The task was to find, by calculation with PW91 in SIESTA, the pressure at which Al2GaInSbAs3 (P2_1) has a minimum direct gap of 0.55 eV within 0.03 eV. Keep in mind that we can run it at 0, 1.5, 3, 4.5 and 6 GPa, and at no other setting.

At 0 GPa, the first calculation gave 0.50 eV.

Next comes 1.5 GPa, with a result of 0.64 eV. The reason for this choice is that the first run, at an end of the available settings, gave a value that was too low, which leaves only one side open.

Neither 0 GPa nor 1.5 GPa gives a result within the tolerance, although they are neighbouring settings and 0.55 eV lies between their results. Of the two, 0 GPa comes closest, at 0.50 eV. Drawing a straight line between the two results puts the target at about 0.5 GPa.